Of 12 crystals of space group C2, which reaches a density of 5.074 g/cm³, within 0.100 g/cm³? Calculations with SevenNet-0+D3(BJ) in SevenNet answer this, one candidate at a time.

The candidates and their known mean atomic mass are as follows.

```
candidate    mean atomic mass (u)
Si3CO8                      18.69
BaTi2O5                     39.13
Si2GeO6                     24.98
MgZnCd4O6                   52.94
Al3Ga4As7                   63.16
Sn3CO8                      41.34
MgCd5O6                     56.86
Si2GeSnO8                   31.29
Zn2Cd3Sn3O8                 59.51
In4SeS5                     69.86
Cs2GePbO4                   76.21
TiSi3O8                     21.68
```

The choice is guided by earlier results for crystals of space group C2: a higher mean atomic mass usually comes with a higher density. The search starts with Si3CO8, which gives 2.670 g/cm³. The value lies below the target, so MgZnCd4O6 is chosen for its higher mean atomic mass, 52.94 u. It yields 5.860 g/cm³. Following a linear estimate, the target should lie at a mean atomic mass of about 44.50 u. No remaining crystal is closer to this than Sn3CO8, at 41.34 u. Its result is 5.420 g/cm³. The last two results, joined by a straight line, suggest a mean atomic mass of about 32.22 u. The nearest candidate still available is Si2GeSnO8 at 31.29 u. It gives 3.513 g/cm³. Drawing a straight line through the two most recent results points to a mean atomic mass of roughly 39.52 u. Among the candidates left, BaTi2O5 lies closest, at 39.13 u, and its calculation returned 5.054 g/cm³. This is within the tolerance, and the search stops at this crystal after five runs.